Search over biaxial strain in its plane for the target minimum direct gap of GaTlS2 (single layer)

At which biaxial strain in its plane does the minimum direct gap of GaTlS2 (single layer) reach 1.230 eV, within 0.005 eV? We answer this with revPBE calculations in FLEUR. A relaxation with PBEsol precedes these calculations and supplies the crystal structures. The search is limited to the settings -1, 0, +1 and +2 %.

Starting at 0 %, the calculation gives 1.292 eV.

To find the direction after a result above the target, we run at −1 % and obtain 1.324 eV.

A linear estimate from the last two runs puts the target near +1.9 %. We run at +2 %, the closest available setting, and obtain 1.232 eV.

The target of 1.230 eV is met within the tolerance, so no further run is needed.